### Screening crystals of space group I4_1/a by shear modulus

This part of the data set looks for a crystal among 10 crystals of space group I4_1/a whose shear modulus is 110.8 GPa, to within 2.0 GPa. Candidates are calculated one after the other with PBEsol in VASP. The following table lists the candidates together with their formation energy, which earlier calculations had already provided.

| candidate | formation energy (eV/atom) |
|---|---|
| MoPbO4 | −1.8866 |
| SrMoO4 | −2.6421 |
| CaMoO4 | −2.6289 |
| CaMoS4 | −0.8671 |
| ZrSiO4 | −3.2092 |
| CaMoSe4 | −0.6429 |
| AgReO4 | −1.2004 |
| LaAsO4 | −2.4578 |
| TlTcO4 | −1.4305 |
| BaTeO4 | −1.8167 |

In earlier results for crystals of space group I4_1/a, a lower shear modulus mostly appears together with a higher formation energy, and the search used this relation to decide which candidates to calculate.

For LaAsO4, the first crystal tried, the result is 51.8 GPa.

Since the value lies below the target, the search moves to a lower formation energy and takes ZrSiO4 (−3.2092 eV/atom), which yields 110.0 GPa.

That result matches the target of 110.8 GPa, so this crystal is the one that was sought.